**Finding the pressure that gives ZnPb3S4 (R-3m) the wanted volume per atom**

We're searching for the pressure that gives ZnPb3S4 (R-3m) a volume per atom of 22.67 Å³, plus or minus 0.10 Å³, by running PET-OMat-S in UPET 0.3.1 at several settings. Runs exist for 0, 2, 4 and 6 GPa. Those are the only settings we can pick from.

Starting at 2 GPa, the result is 23.37 Å³.

The current value is too high. It is known that pressure lowers the volume per atom. Following that, the next setting is 6 GPa, with a result of 22.09 Å³.

A straight line through the last two results hits the target at roughly 4.2 GPa. The nearest setting to that is 4 GPa, which gives 22.69 Å³.

So the result falls within the tolerance, and the search is finished after three runs.